# Finding the right shear strain ε_xy for a chosen shortest interatomic distance in HfO2 (fluorite)

At which shear strain ε_xy does the shortest interatomic distance of HfO2 (fluorite) reach 2.170 Å, to within 0.001 Å? Calculations with PBEsol in the unnamed code can answer that. Not every setting is open to calculation. Runs can be carried out at 0, +0.29, +0.57, +0.86, +1.14, +1.43, +1.71 and +2 % only.

To begin with, a calculation at 0 % yields 2.184 Å. With the first run at a limit of the range and its value too high, the remaining candidates all lie on one side. Trying +0.57 % next gives 2.178 Å. Going by a straight line through the last two runs, the target should be near +1.33 %. The nearest setting, +1.43 %, produces 2.170 Å. Close enough: the search is complete.